**Minimum direct gap across crystals that contain aluminium: locating a target value**

The question is which of 12 crystals that contain aluminium has a minimum direct gap of 3.526 eV, within 0.100 eV. The minimum direct gap is calculated with MS2 in GPAW 26.7.0, one candidate at a time.

Values of the mean nearest-neighbour distance, known from earlier calculations, are given for each candidate in the table below.

```
candidate     structure  mean nearest-neighbour distance (Å)
Al3InAs4          P-43m                                2.486
AlInAsP            P3m1                                2.476
GaAlN2            P-4m2                                1.915
AlGaAg2S4           I-4                                2.340
AlInAs2           P-4m2                                2.511
InAlSb2           P-4m2                                2.711
AlN         zinc blende                                1.896
GaAlP2              R3m                                2.371
Al3SbAs2          I-4m2                                2.509
LiAlSi     half-Heusler                                2.557
AlGa2AsP2          P3m1                                2.390
ScAl2InN4          P4mm                                2.016
```

Within crystals that contain aluminium, those with a larger mean nearest-neighbour distance have mostly shown a smaller minimum direct gap in earlier results, and the selection follows this rule.

1. ScAl2InN4 comes first and gives 1.148 eV.
2. Since the result falls short of the target, the next choice is AlN, whose mean nearest-neighbour distance of 1.896 Å is smaller. It yields 4.508 eV.
3. From a linear estimate, the target should correspond to a mean nearest-neighbour distance of about 1.931 Å. Next is GaAlN2, whose mean nearest-neighbour distance of 1.915 Å is nearest to that, giving 2.880 eV.

The results so far, read with the rule that directed the search, narrow the mean nearest-neighbour distance of the wanted crystal to the range from 1.896 Å to 1.915 Å. No candidate not yet computed falls within it, so the search ends here after three runs. The best approach to the target of 3.526 eV was 2.880 eV, obtained for GaAlN2.